Finding a crystal with a target electron affinity among films with (010) faces

The aim is to find which of 15 films with (010) faces has an electron affinity of 2.115 eV within 0.100 eV. Calculations with LDA in CP2K 2026.2 treat the candidates one after the other. All calculations use structures that we first relax with PBEsol. The table below gives the band gap of every candidate from earlier calculations.

\begin{tabular}{lrrr}
\hline
candidate & crystal structure & film & band gap (eV) \\
\hline
Ti2N2O(010) & Cmc2\_1 & 6.0 Å & 2.145 \\
LaYSc2O6(010) & Cm & 6.9 Å & 2.720 \\
Al4Sb3As(010) & Cm & 10.7 Å & 0.520 \\
TiGeO4(010) & Cmmm & 9.6 Å & 0.585 \\
Ge3SnTe2Se2(010) & Cm & 8.2 Å & 0.631 \\
Al5InAs3P3(010) & Cm & 17.9 Å & 0.893 \\
La2MgTiO6(010) & P2\_1/c & 8.4 Å & 3.000 \\
Mg4ZnO5(010) & Immm & 6.3 Å & 2.608 \\
CsHClF(010) & Ima2 & 6.9 Å & 4.838 \\
GaInN2(010) & Cm & 10.1 Å & 0.842 \\
Ag3SnP7(010) & P2\_1/m & 16.5 Å & 0.238 \\
Ge5Te2Se2S(010) & Cm & 8.0 Å & 0.706 \\
Cd3HgTe4(010) & Cm & 4.6 Å & 2.211 \\
Ga2HgSe2(010) & – & 9 Å, Se at the surface & 0.717 \\
ScIn2Cu3O6(010) & C2/m & 9.8 Å & 0.623 \\
\hline
\end{tabular}

The choice of candidates follows a trend seen in earlier results for films with (010) faces. In these, a larger band gap usually comes with a smaller electron affinity. For Ga2HgSe2(010), the first candidate, the calculation gives 4.364 eV. The result lies above the target, which points to La2MgTiO6(010) with its larger band gap of 3.000 eV. It yields 3.178 eV. This is too high, so we turn to a crystal with a larger band gap: CsHClF(010), with a band gap of 4.838 eV, gives 2.026 eV. This crystal is therefore the one we look for, and the search ends.